## Search over share of S replaced by Se for a chosen lattice parameter a in ZnS (zinc blende)

The lattice parameter a of ZnS (zinc blende) is to be brought to 5.45 Å (tolerance 0.01 Å) by varying the share of S replaced by Se. Each run uses PBE in VASP 6.6.1. Only the following settings are open for runs: 0, 25, 50, 75 and 100 %.

At 25 % the first run gives 5.52 Å. Result too high, direction unknown from one point. Run at 50 % gives 5.59 Å. The last two runs, joined by a straight line, put the target near 0 %. At 0 %, the nearest setting, the result is 5.45 Å. That meets the target 5.45 Å within tolerance. Search stopped after three runs.